### Finding the pressure that gives NbC (rock salt) a prescribed Drude plasma energy

For NbC (rock salt), the Drude plasma energy depends on the pressure. The aim is to find the setting that gives 7.75 eV within a tolerance of 0.01 eV, and PBEsol calculations in the unnamed code are used for this. Calculations can be carried out at the following settings only: 0, 2.5, 5, 7.5 and 10 GPa.

The search is begun at 7.5 GPa, where 7.71 eV is found.

As the result lies too low and one run gives no direction, a second calculation is carried out at 10 GPa. It yields 7.75 eV.

This is within the tolerance, and the search is ended.